**Screening crystals of space group I-4m2 that contain phosphorus for a target formation energy**

The task is to find, among 11 crystals of space group I-4m2 that contain phosphorus, a crystal whose formation energy is -0.5023 eV/atom to within 0.0200 eV/atom. The formation energy is computed with PET-OMAD-S in UPET, one crystal after another.

Earlier calculations give the volume per atom of each candidate, as listed in the table below.

\begin{tabular}{lr}
\hline
candidate & volume per atom (Å³) \\
\hline
Al2GaP3 & 20.3 \\
AlIn2SbP2 & 26.2 \\
GaSb2P3 & 24.6 \\
GaIn2P3 & 23.6 \\
AlIn2As2P & 25.4 \\
In3As2P & 27.3 \\
In5Sb2P3 & 28.8 \\
AlGa2As2P & 21.9 \\
Al3AsP2 & 21.2 \\
Ga5As2P3 & 21.1 \\
Al2Ga2InP5 & 21.2 \\
\hline
\end{tabular}

Among crystals of space group I-4m2 that contain phosphorus, a larger volume per atom has so far mostly gone with a higher formation energy. This guides the choice of the next candidate.

The first calculation, for GaSb2P3, gives 0.2194 eV/atom. That is too high, so the next candidate has a smaller volume per atom: Al2GaP3, with 20.3 Å³. It gives -0.5111 eV/atom. The search ends here, since this is the crystal we wanted.